The aim is to find the strain along [11-20] under uniaxial stress for which WMo3Te4S4 (P3m1) has a volume per atom of 21.36 Å³, to within 0.02 Å³. Calculations with rev-vdW-DF2, carried out in Quantum ESPRESSO 7.5, serve this purpose. For this purpose, computations are limited to the values -2.25, -1.5, -0.75 and 0 %.

The starting point is 0 %, which gives 21.55 Å³. The result so far is too high. The relation that stretching a crystal usually gives it more volume determines the side on which the search continues, and the calculation at -1.5 % yields 21.35 Å³. With this result the target of 21.36 Å³ is met within the tolerance, and the search is complete. An interpolation between the runs indicates that exactly 21.36 Å³ corresponds to about -1.425 %.